In this exercise we ask at which pressure the lattice parameter c of NbWSi3Ge (Cm) reaches 6.502 Å, within 0.004 Å. We answer it with PBEsol calculations in GPAW 26.7.0. The available settings are limited to 0, 2, 4 and 8 GPa.

We start at 0 GPa. The result is 6.527 Å. The current value is too high, and pressure usually shortens the lattice parameters. Both together point to 4 GPa as the next setting. Running it gives 6.481 Å. A straight line through the last two runs reaches the target at about 2.2 GPa. The nearest available setting is 2 GPa, and it gives 6.503 Å. We are within the tolerance now, and the search stops.